Matching a target in-plane stress in VMo3Te8 (P-6m2) by varying the biaxial strain in the (0001) plane

The question here is at which biaxial strain in the (0001) plane the in-plane stress of VMo3Te8 (P-6m2) reaches −3.3 GPa, within 0.5 GPa. We answer it with rev-vdW-DF2 calculations in VASP 6.6.1. The available settings for this search are -3, -1.5, +1.5 and +3 %, so the answer has to be taken from these alone.

Starting at +1.5 %, we obtain 2.0 GPa.

With the value too high, the choice of the next setting follows from the fact that more stretching needs more tensile stress. Accordingly, −1.5 % is tried next, and it yields −2.2 GPa.

The change was in the right direction but too small, so we go on to −3 % and obtain −4.5 GPa.

The target of −3.3 GPa lies between the results for −3 % and −1.5 %. These are neighbouring settings, and neither is within the tolerance, so the search stops without a match. Of the two, −1.5 % is closer, at −2.2 GPa. Drawing a straight line between the results, the target would be reached at about −2.2 %.